One of 12 films with (11-20) faces is wanted with a surface energy of 1.05 J/m², within 0.07 J/m². Candidates are calculated one at a time with SevenNet-l3i5, using SevenNet 0.13.0.

Each candidate's mean nearest-neighbour distance has been calculated before, and those values are collected below.

<table>
<tr><th>candidate</th><th>crystal structure</th><th>film</th><th>mean nearest-neighbour distance (Å)</th></tr>
<tr><td>CdO(11-20)</td><td>wurtzite</td><td>5.4 Å</td><td>2.153</td></tr>
<tr><td>ZrTi2(11-20)</td><td>P-6m2</td><td>9.4 Å</td><td>2.772</td></tr>
<tr><td>Pb2SeS(11-20)</td><td>R-3m</td><td>4.3 Å</td><td>2.765</td></tr>
<tr><td>GaCuO2(11-20)</td><td>P6_3/mmc</td><td>6.0 Å</td><td>1.864</td></tr>
<tr><td>Cd5Se4S(11-20)</td><td>R3m</td><td>4.3 Å</td><td>2.561</td></tr>
<tr><td>TiSiC2(11-20)</td><td>R3m</td><td>6.3 Å</td><td>1.882</td></tr>
<tr><td>GaAlN2(11-20)</td><td>P3m1</td><td>9.5 Å</td><td>1.878</td></tr>
<tr><td>TaN(11-20)</td><td>WC type</td><td>7.3 Å</td><td>2.146</td></tr>
<tr><td>SnPbSe2(11-20)</td><td>R-3m</td><td>17.3 Å</td><td>2.871</td></tr>
<tr><td>GaIn4As5(11-20)</td><td>R3m</td><td>8.5 Å</td><td>2.609</td></tr>
<tr><td>Mg3Te2S(11-20)</td><td>P3m1</td><td>10.9 Å</td><td>2.596</td></tr>
<tr><td>AlGaCu2O4(11-20)</td><td>P-3m1</td><td>5.8 Å</td><td>1.844</td></tr>
</table>

Past results for films with (11-20) faces suggest that a larger mean nearest-neighbour distance mostly comes with a lower surface energy. The search leans on that tendency when picking candidates.

The search starts with TaN(11-20), which gives 2.57 J/m².

Being too high, the result points towards a larger mean nearest-neighbour distance, so ZrTi2(11-20) is tried next. Its mean nearest-neighbour distance is 2.772 Å, and it yields 1.14 J/m².

Since the value is above the target, the search moves to a crystal with a larger mean nearest-neighbour distance, namely SnPbSe2(11-20) (2.871 Å), which gives 0.24 J/m².

After three runs, the search ends without a match. Judging by the results gathered so far and the rule that steered the search, the crystal we are looking for should have its mean nearest-neighbour distance somewhere between 2.772 Å and 2.871 Å, yet none of the candidates still untried falls in that window. The nearest result came from ZrTi2(11-20), at 1.14 J/m².